Using CP2K with rev-vdW-DF2, we locate the pressure at which HfSn3O8 (Cmmm) reaches a band gap of 1.110 eV to within 0.007 eV. A preceding relaxation with r2SCAN provides the crystal structures used here. The available settings are limited to 0, 1.5, 3 and 4.5 GPa.

The search begins at 0 GPa, which gives 1.013 eV. Because the first run already sits at the end of the available range and its result is too low, the search continues on the one remaining side with 3 GPa, which yields 1.111 eV.

This value is within the tolerance, which ends the search. Between the runs, exactly 1.110 eV corresponds to roughly 2.97 GPa.